For CdTe (zinc blende), the pressure is varied until the volume per atom comes to 35.24 Å³, within 0.40 Å³. The calculations use PBEsol in the unnamed plane-wave code. No settings other than -2, -1, 0, 2.1, 4.5, 9, 15, 22.5 and 30 GPa can be run.

Run 1, at 0 GPa: 34.15 Å³.

The current value is too low. Since pressure lowers the volume per atom, the next run uses -1 GPa, which gives 35.05 Å³. This is within the tolerance, and the search ends after two runs.